Let's find which of 10 crystals of three elements reaches a density of 6.5 g/cm³, within 0.2 g/cm³. The density of each candidate comes from r2SCAN in VASP, one at a time.

Here's the mean atomic mass of each candidate, known before we start.

| candidate | structure | mean atomic mass (u) |
|---|---|---|
| CdPdO2 | P4/mmm | 62.7 |
| MgCuO2 | Cmme | 30.0 |
| NiRuSi2 | P4/mmm | 54.0 |
| CaCuBi | P6_3/mmc | 104.2 |
| MgZn5Te6 | P-31m | 93.1 |
| LuPdBi | half-Heusler | 163.5 |
| Na4CuO3 | Cc | 25.4 |
| CsNbS3 | cubic perovskite | 64.4 |
| AlCuSe2 | R-3m | 62.1 |
| YHfNi4 | F-43m | 83.7 |

So for crystals of three elements, the earlier results suggest a rule: when the mean atomic mass is higher, the density is mostly higher too. We use that to pick candidates.

1. Let's begin with CsNbS3. Its density is 4.5 g/cm³.
2. The value is below the target, so we move to MgZn5Te6, with its higher mean atomic mass of 93.1 u. It gives 6.4 g/cm³.

So the answer is MgZn5Te6, with 6.4 g/cm³. It took two runs to get there.